The task is to pick, from 12 films that contain strontium, the one whose surface energy is 0.716 J/m² within 0.040 J/m². We work through the candidates one by one, using PBEsol in VASP.

From earlier calculations, we already know the mean nearest-neighbour distance of each candidate. They are listed here.

```
candidate        crystal structure    film  mean nearest-neighbour distance (Å)
SrIn2Pt(001)                  Cmcm  11.8 Å                               2.8323
SrCaSi(001)                   Pnma  18.0 Å                               3.0441
SrCl2(010)                    Pnnm  10.0 Å                               2.8232
Sr4Se3S(10-10)                R-3m   5.0 Å                               2.8954
SrMnCuAs2(100)               I-4m2   6.0 Å                               2.5338
Sr2LiReO6(100)                I4/m  11.0 Å                               1.9604
Sr5Mg(10-10)                   R32   6.0 Å                               3.5553
SrNi2Ge2(100)               I4/mmm   6.2 Å                               2.4625
BaSrI2F2(11-20)               R-3m   4.3 Å                               2.8104
SrCd(110)                CsCl type  11.2 Å                               3.3236
BaSrHf2O6(100)               I-42m   5.8 Å                               2.0913
SrCd2Sb2(11-20)              P-3m1   4.7 Å                               2.9129
```

Among films that contain strontium, earlier results show that the surface energy is mostly lower when the mean nearest-neighbour distance is larger. This guides our choice of candidate. Our first calculation is for SrCd(110), with a result of 0.593 J/m². To bring the value up toward the target, we try SrCaSi(001), with a smaller mean nearest-neighbour distance of 3.0441 Å. The result is 0.707 J/m². This lies within the tolerance, so the search ends with this crystal.